The question here is which biaxial strain in the (110) plane gives Ca2OsH6 (Fm-3m) a band gap of 2.660 eV, within 0.004 eV, and we settled it with PBEsol calculations in GPAW 26.7.0. The available runs are restricted to -1, 0, +1 and +2 %, and intermediate settings were not computed.

The first run, at 0 %, gives 2.654 eV. The value is below the target, but a single run gives no direction, so we tried -1 % next and obtained 2.663 eV. The target, 2.660 eV, is thus reached within the tolerance after two runs, and the search ends.